Pressure required for a target volume per atom in Co2PdRuSi8 (Pmmm)

For Co2PdRuSi8 (Pmmm), the pressure is sought at which the volume per atom equals 13.009 Å³ to within 0.060 Å³. The runs are done with PET-OMat-S in UPET. The available settings are limited to 0, 4, 8, 12 and 16 GPa.

Starting at 0 GPa gives a value of 14.207 Å³. So far the value was too high. The next setting, 4 GPa, lies on the side indicated by the fact that pressure lowers the volume per atom. Its result was 13.842 Å³. By a straight line through the two latest values, the target lies at about 13.1 GPa. At 12 GPa, the nearest setting, the result is 13.266 Å³. A straight line through the last two runs reaches the target at about 15.6 GPa. The nearest available setting, 16 GPa, gives 13.028 Å³. This is within the tolerance. The search ends after four runs.